This search looks for the strain along [001] under uniaxial stress that brings the uniaxial stress of NaLiAsPN4 (I-4) to 1.067 GPa within 0.100 GPa, using UPET 0.3.1 with PET-OMAD-S. The settings available for a run are -1.5, -0.75, +0.75 and +1.5 %, and nothing in between.

Running at -1.5 % first, we obtain -1.067 GPa. Running -0.75 % next gives -0.517 GPa. This setting was chosen because the value was too low and more stretching needs more tensile stress.

From the last two runs, a linear estimate lands at about +1.41 %. The closest setting we have is +1.5 %. There the value is 1.015 GPa. The run at +1.5 % gives 1.015 GPa, which is close enough to 1.067 GPa. That completes the search in three runs.